This search looks among 10 crystals that contain tellurium for one whose effective hole mass is 0.147 mₑ within 0.020 mₑ, calculating candidates one by one with r2SCAN+rVV10 in VASP 6.6.1. Earlier calculations provide the minimum direct gap for every candidate, as summarised below.

| candidate | minimum direct gap (eV) |
|---|---|
| Ge8Te3Se4S (Pm) | 0.83 |
| Sn3Sb6Te11Se (Cm) | 0.40 |
| Ge2TeSe (Pmc2_1) | 0.90 |
| Al2TeSe (R3m) | 1.77 |
| Te2C (Pa-3) | 1.49 |
| Y2Ge2Te5 (P-3m1) | 1.03 |
| GeBiSbTe4 (C2/m) | 0.57 |
| W2TeS3 (Pmc2_1) | 1.46 |
| Ge4TeSeS2 (Pm) | 1.00 |
| Pb4Bi4Te5Se5 (Pm) | 0.85 |

For crystals that contain tellurium, earlier results indicate that the effective hole mass is mostly larger where the minimum direct gap is larger, and the search made use of this.

The search starts with Al2TeSe, for which the effective hole mass is 0.419 mₑ. The value exceeds the target, so the next candidate has a smaller minimum direct gap. This is W2TeS3, with 1.46 eV, and it gives 0.865 mₑ. Against the rule of thumb, the step to W2TeS3 moved the result away from the target. The minimum direct gap is therefore not all that matters, and we carry on. With the result too high, the search moves to Sn3Sb6Te11Se, whose minimum direct gap of 0.40 eV is smaller, and obtains 0.145 mₑ. This crystal therefore meets the target of 0.147 mₑ, which completes the search after three runs.